## Finding the biaxial strain in the (100) plane at which Mo4Se3S5 (Cm) reaches a set effective hole mass

Question: at which biaxial strain in the (100) plane does the effective hole mass of Mo4Se3S5 (Cm) reach 0.89 mₑ, within 0.02 mₑ? I answer it with PBE+D3(BJ) calculations in VASP. My calculations are restricted to -3.6, -2.4, -1.2 and 0 %, so the answer has to come from those runs.

The first setting I try is 0 %. Result: 0.80 mₑ. The first run already sat at an end of the available settings and gave a value that is too low. Only one direction is left to try. I took −2.4 %, which gives 0.98 mₑ. A straight line through the last two runs reaches the target at about −1.2 %. The nearest available setting is −1.2 %, which gives 0.88 mₑ. That is inside the tolerance, and I need no further runs.